Among 12 tin-doped crystals, the aim is one with a substitution energy of 3.62 eV, give or take 0.10 eV. The substitution energy is calculated with PET-OMat-S in UPET for one candidate after another. For every candidate, the distance to the site's neighbours is known from previous calculations:

| candidate | crystal structure | defect | mean distance to neighbours (Å) |
|---|---|---|---|
| AlGaO3 | R32 | Sn-doped, cell of 40 atoms | 2.09 |
| Ga2InBiAs2 | P3m1 | Sn-doped, cell of 24 atoms | 2.79 |
| HfH2 | I4/mmm | Sn-doped, cell of 48 atoms | 2.41 |
| ZrHg3 | Cu3Au type | Sn-doped, cell of 32 atoms | 3.25 |
| Si6Ge5C | Cm | Sn-doped, cell of 36 atoms | 2.58 |
| InBiS3 | – | Sn-doped, sheet, cell of 35 atoms | 2.67 |
| Al3GaSb2AsP | Pm | Sn-doped, cell of 32 atoms | 2.64 |
| GaAlAs2 | P3m1 | Sn-doped, cell of 36 atoms | 2.63 |
| BeTe | zinc blende | Sn-doped, cell of 54 atoms | 2.48 |
| BaAlGe | P-6m2 | Sn-doped, +2.25% biaxial strain in the (0001) plane, cell of 24 atoms | 2.74 |
| CdGeP2 | I-42d | Sn-doped, cell of 32 atoms | 2.69 |
| Al3GaInAs5 | R3m | Sn-doped, cell of 40 atoms | 2.63 |

Guided by earlier results for tin-doped crystals, the search relies on the finding that those with a larger distance to the site's neighbours mostly show a lower substitution energy.

To begin, Sn-doped BeTe is calculated. Its substitution energy is 3.29 eV.

To bring the value up, a crystal with a smaller distance to the site's neighbours is chosen: Sn-doped HfH2, at 2.41 Å. It gives 3.56 eV.

This crystal fits, and the search ends here.